Task: among 9 crystals of space group Cm, find one with a band gap of 0.9 eV, within 0.1 eV. The band gap is calculated one candidate at a time with WC in GPAW 26.7.0. Structures come from an earlier relaxation with PBE.

Each candidate comes with a known mean atomic mass, as follows:

| candidate | mean atomic mass (u) |
|---|---|
| In8SbP7 | 78.57 |
| LiZrTiBiO6 | 45.10 |
| Al3InO6 | 29.18 |
| GaInO3 | 46.51 |
| Ga2InAs3 | 79.84 |
| Pd3Pt5Si4Ge4 | 106.09 |
| Zr3HfC2N2 | 63.02 |
| Al8SbP7 | 34.65 |
| Ga8SbP7 | 56.02 |

For crystals of space group Cm, a higher mean atomic mass has mostly come with a smaller band gap in earlier results, and the choice uses this.

Starting with Zr3HfC2N2 gives 0.0 eV.

Too low. A crystal with a lower mean atomic mass comes next: LiZrTiBiO6, at 45.10 u. It gives 2.9 eV.

Joining the last two results by a straight line points to a mean atomic mass of roughly 57.46 u. Ga8SbP7 lies nearest with 56.02 u and yields 0.4 eV.

The last two points suggest, on a straight line, a mean atomic mass of about 53.84 u. With 46.51 u, GaInO3 is the closest remaining choice, giving 0.9 eV.

Done in four runs: this crystal is the one that was looked for.